Calculations with r2SCAN+rVV10 in VASP 6.6.1, done one candidate at a time, are used to find which of 12 crystals that contain cadmium has a formation energy of −0.83 eV/atom within 0.04 eV/atom. Known values of the volume per atom from earlier calculations are collected for all candidates here.

```
candidate              volume per atom (Å³)
Mg2ZnCdSeS3 (Cm)                      23.06
Mg3CdSeS3 (R3m)                       23.88
MgCdS2 (R3m)                          23.74
CdSn5O6 (Cm)                          16.87
CdSnTe2 (P4mm)                        32.94
CdSnTeSe (Pm)                         27.59
CdS (zinc blende)                     25.14
CdCl2 (R-3m)                          24.64
ZnCd3Te4 (P-43m)                      32.97
CdSnBr2O2 (P4mm)                      19.26
Cd2TeSe (P4/nmm)                      25.42
LiCdAs (half-Heusler)                 20.46
```

For crystals that contain cadmium, earlier results show that the formation energy is mostly higher where the volume per atom is larger. This rule guides which candidate comes next.

For ZnCd3Te4, the first candidate, the calculation gives −0.51 eV/atom. With the result too high, CdSnTeSe is chosen for its smaller volume per atom of 27.59 Å³. It returns −0.42 eV/atom. With CdSnTeSe, the result moves the wrong way, which shows that volume per atom alone does not decide the outcome. Since the result exceeds the target, Mg2ZnCdSeS3 follows, its volume per atom being smaller at 23.06 Å³. The result is −1.24 eV/atom. Joining the two latest results by a straight line points to a volume per atom of roughly 25.32 Å³. Cd2TeSe, with 25.42 Å³, is nearest among those left and yields −0.50 eV/atom. Linear estimate: a volume per atom near 24.37 Å³. The closest remaining candidate is CdCl2, at 24.64 Å³, with a result of −1.40 eV/atom. With the result too low, CdS is chosen for its larger volume per atom of 25.14 Å³. It returns −0.81 eV/atom. Here the crystal that was looked for is found, and no further candidates are needed.